Adjusting the biaxial strain in the (100) plane to set the in-plane stress of BeCl2 (Ibam)

For BeCl2 (Ibam), the question is which biaxial strain in the (100) plane brings the in-plane stress to −0.5 GPa, within 0.1 GPa. Runs with rVV10 in the unnamed code settle it. Calculations are available only at the following settings: -2, -1, +1 and +2 %.

Starting at +2 %, we find 0.9 GPa. It helps here to recall that more stretching needs more tensile stress. The value obtained so far is too high, so the next run uses +1 %, on the side this indicates, and yields 0.5 GPa. Continuing in the same direction to −2 %, since the last step fell short, we find −1.0 GPa. A straight line through the last two points meets the target at about −1.0 %. The nearest available setting, −1 %, yields −0.5 GPa. The target of −0.5 GPa is thus met within the tolerance, and the search ends.